At which biaxial strain in the (0001) plane does the density of SiC (P3m1) come to 3.29 g/cm³, within 0.01 g/cm³? This is determined from PBEsol calculations carried out in VASP 6.6.1. Calculations can be carried out only at -3.6, -2.4, -1.2 and 0 %.

Starting at 0 %, the calculation returns 3.22 g/cm³.

The current value is too low. It is known that stretching a crystal usually lowers its density. The search therefore moves to -1.2 %, which yields 3.29 g/cm³. With this result inside the tolerance, the search ends.